Biaxial strain in the (001) plane required for a target volume per atom of Ge3N4 (Fd-3m)

The biaxial strain in the (001) plane is sought at which Ge3N4 (Fd-3m) has a volume per atom of 10.035 Å³ within 0.020 Å³. Each run is an r2SCAN calculation in the unnamed code. Settings other than -1.5, -0.75, 0, +0.75 and +1.5 % are not available.

At 0 %, the first result is 9.901 Å³. With the value too low and given that stretching a crystal usually gives it more volume, the next run uses +1.5 %. It gives 10.074 Å³. The results at 0 % and +1.5 % bracket the target. A run at +0.75 %, between them, gives 9.988 Å³. Between the neighbouring settings +0.75 % and +1.5 %, the results pass the target 10.035 Å³ without either coming within the tolerance. Setting +1.5 % comes closest, with 10.074 Å³. By linear interpolation the target would be reached at about +1.16 %.